On the share of Y replaced by Ti required for a chosen transverse speed of sound in YN (rock salt)

The aim is to find the share of Y replaced by Ti that brings the transverse speed of sound of YN (rock salt) to 5.50 km/s with a tolerance of 0.06 km/s. Calculations are carried out at the PBEsol level in Quantum ESPRESSO. Runs are available exclusively at 0, 25, 75 and 100 %, and no intermediate settings were examined.

An initial run at 100 % yields 5.84 km/s. The starting setting lay at the end of the available range and produced a value that was too high. Only settings on one side are thus admissible, and 75 %, tested next, gives 5.48 km/s. The target is reproduced within the tolerance, and the search terminates at this point. The interpolated setting for exactly 5.50 km/s is approximately 76.4 %.